Picking from films with (11-20) faces that contain arsenic the crystal closest to a target electron affinity

Which of these 11 films with (11-20) faces that contain arsenic has an electron affinity of 4.14 eV, within 0.04 eV? We find out by calculating one candidate after another with PBEsol in Quantum ESPRESSO.

Here is the band gap of each candidate, known from earlier calculations:

```
candidate          crystal structure   film  band gap (eV)
In5As4P(11-20)                   R3m  6.4 Å          0.397
AlGa4As5(11-20)                  R3m  6.0 Å          0.170
AlGa2SbAs2(11-20)               P3m1  8.3 Å          0.792
GaIn4As2P3(11-20)                R3m  4.2 Å          1.663
Ga3In2As4P(11-20)                R3m  8.2 Å          1.044
CaZn2SbAs(11-20)                P3m1  4.3 Å          1.505
AlGaAsN(11-20)                  P3m1  5.4 Å          0.503
Ga2InAs2P(11-20)                P3m1  4.0 Å          1.652
GaIn4As5(11-20)                  R3m  6.4 Å          0.347
Al5As2P3(11-20)                  R3m  7.9 Å          1.153
CdSiAs2(11-20)                   R3m  8.2 Å          0.317
```

Earlier results for films with (11-20) faces that contain arsenic show that those with a larger band gap mostly have a smaller electron affinity. That guides the choice here. The first crystal calculated is AlGaAsN(11-20). Result: 4.61 eV. Above target. Next is Ga3In2As4P(11-20), with a larger band gap of 1.044 eV. Result: 3.99 eV. On a straight line through the last two points, the target needs a band gap of roughly 0.913 eV. Nearest among those left: AlGa2SbAs2(11-20), at 0.792 eV. It gives 4.13 eV. So this is the crystal we were looking for.